At which biaxial strain in the (001) plane does the density of Sr2ZrRuO6 (I4/m) come to 5.96 g/cm³, to within 0.02 g/cm³? This is answered here by PBEsol calculations using Quantum ESPRESSO 7.5. No settings other than -2, -1, 0, +1 and +2 % are available for runs.

The search is begun at +2 %, where 5.84 g/cm³ is found.

A value that is too low has been obtained up to this point. Given that stretching a crystal usually lowers its density, the next run is made at +1 %. The result is 5.93 g/cm³.

Since the target was approached but not reached, the search is continued to 0 %, where 6.02 g/cm³ is obtained.

The search ends without a suitable setting. The neighbouring settings 0 % and +1 % give results on either side of the target, 5.96 g/cm³, and both lie outside the tolerance. The nearest result, 5.93 g/cm³, belongs to +1 %. Linear interpolation places the target at about +0.7 %.